## Search over the strain along [110] under uniaxial stress for a target transverse strain in CaBr2 (rutile)

We determine the strain along [110] under uniaxial stress at which the transverse strain of CaBr2 (rutile) reaches 0.222 % within 0.040 %, using PBE calculations in GPAW. Calculations are available only at the following settings: -2, -1, +1 and +2 %.

At +1 %, the initial calculation yields -0.184 %. The current value is too low. Since a crystal that is stretched in one direction usually shrinks across it, the next run uses -2 % and gives 0.408 %. From a straight line through the last two runs, the target lies at about -1.1 %. The run at -1 %, the closest available setting, gives 0.197 %. This lies within the tolerance, and the search ends.